The aim is to find, among 12 crystals that contain selenium, one whose band gap comes to 3.4 eV, within 0.1 eV. I ran HSE06@PBE in GPAW 26.7.0 for one candidate at a time. The geometries were relaxed with PBE in a separate step before I ran these calculations.

I already had the mean atomic mass of each candidate. The list follows.

| candidate | structure | mean atomic mass (u) |
|---|---|---|
| Cd4TeSe3 | Amm2 | 101.77 |
| LiSbSe2 | Cm | 71.66 |
| Mg3Se2S | P3m1 | 43.82 |
| Sn4Se5S3 | Cm | 80.49 |
| Cd6Te5Se | P31m | 115.95 |
| Zn2TeSe | P-4m2 | 84.33 |
| In2Se3 | Imm2 | 93.31 |
| CaSe | rock salt | 59.52 |
| Cd4TeSe2S | Pmm2 | 95.91 |
| MgZn4CdSe2S4 | C222 | 57.03 |
| Ga2TeSe | Pbcm | 86.50 |
| Zn2CdSe3 | P3m1 | 80.01 |

Among crystals that contain selenium, the earlier calculations mostly pair a higher mean atomic mass with a smaller band gap. I applied this rule only to crystals that contain selenium when choosing the next candidate.

1. I started with In2Se3, whose band gap came out as 1.0 eV.
2. The result was below the target, so the next run was MgZn4CdSe2S4, with its lower mean atomic mass of 57.03 u. It gave 2.6 eV.
3. To bring the value up, I turned to a crystal with a lower mean atomic mass. That was Mg3Se2S, at 43.82 u, which gave 3.5 eV.

With this result within the tolerance, the search is over after three runs, and this is the crystal I was after.